Finding the pressure that sets the entropy at 298 K of AlPt (P2_13)

Which pressure gives AlPt (P2_13) an entropy at 298 K of 29.65 J/(K·mol of atoms), within 0.09 J/(K·mol of atoms)? Runs with PET-OMAD-S in UPET 0.3.1 are used to find it. Runs are available only at 0, 2.5, 5 and 7.5 GPa.

The search starts at 0 GPa. The result is 31.47 J/(K·mol of atoms). The starting setting was the most extreme one available. Its value exceeded the target. Settings on the far side do not exist, so the search moved the other way. With 2.5 GPa, the value is 30.81 J/(K·mol of atoms).

From a straight line through the last two runs, the target lies at about 6.9 GPa. At 7.5 GPa, the nearest setting, the result is 29.62 J/(K·mol of atoms). The search finished after three runs. The last result is within the tolerance.